For ZrRuN2 (R-3m), we look for the strain along [11-20] under uniaxial stress that brings the density to 8.47 g/cm³, allowing a tolerance of 0.01 g/cm³. Each run is a calculation with optB88-vdW in VASP 6.6.1. The calculations are limited to a fixed set of settings, namely -3, -1.5, 0, +1.5 and +3 %, and no values in between are available.

The first calculation is done at −1.5 %. It gives 8.57 g/cm³. The value so far is too high. Since stretching a crystal usually lowers its density, the next setting should lie on the side this indicates, and so we take +1.5 %, which gives 8.47 g/cm³. That lies within the tolerance of the target, so the search ends here.